The task: find the strain along [001] under uniaxial stress at which C (diamond) has a minimum direct gap of 5.19 eV, give or take 0.03 eV. Each trial is a PBE calculation run in VASP. Keep in mind that results can be obtained for -3, -2, -1 and 0 % only, so those are the settings we can check.

As a starting point we take −1 %, which gives 5.40 eV. Since the result is too high and one point says nothing about the trend, we also try −3 %. This gives 5.03 eV.

A linear estimate from the last two runs puts the target at roughly −2.1 %. The nearest setting we can use is −2 %, which gives 5.21 eV. That is within the tolerance of the target, so no further runs are needed.